This section traces a search for the biaxial strain in the (001) plane at which the band gap of TiCoSb (half-Heusler) equals 0.921 eV, within 0.009 eV, based on PBEsol calculations performed in VASP 6.6.1. Calculations are available only at the following settings: 0, +0.8, +1.6 and +2.4 %.

We begin at 0 %, where the calculation yields 1.091 eV.

Starting from an end setting, the search obtained a value above the target, so only settings on the opposite side remain under consideration. Of these, +1.6 % is taken next and gives 0.975 eV.

From a linear estimate based on the last two runs, the target should lie near +2.34 %. A run at the nearest available setting, +2.4 %, gives 0.920 eV.

That result is close enough to the target, so no further runs are needed. In total the search took three runs.